# Share of As replaced by Sb and the density of AlAs (zinc blende)

The task is to find the share of As replaced by Sb that brings the density of AlAs (zinc blende) to 4.019 g/cm³. A deviation of up to 0.030 g/cm³ is accepted. We use PBEsol in Quantum ESPRESSO. The calculations can be done at 0, 25, 50, 75 and 100 % only.

A first run at 100 % gives 4.239 g/cm³. The search started from an extreme setting. That run gave a value that was too high. All remaining settings therefore lie on one side. The next choice was 75 %, which gave 4.139 g/cm³.

A straight line through the last two runs reaches the target at about 45 %. The nearest available setting is 50 %. It gives 4.019 g/cm³. The target of 4.019 g/cm³ is reached at 50 %, with 4.019 g/cm³.

The runs are collected below in the order in which they were done.

```
share replaced (%)  density (g/cm³)
100                           4.239
75                            4.139
50                            4.019
```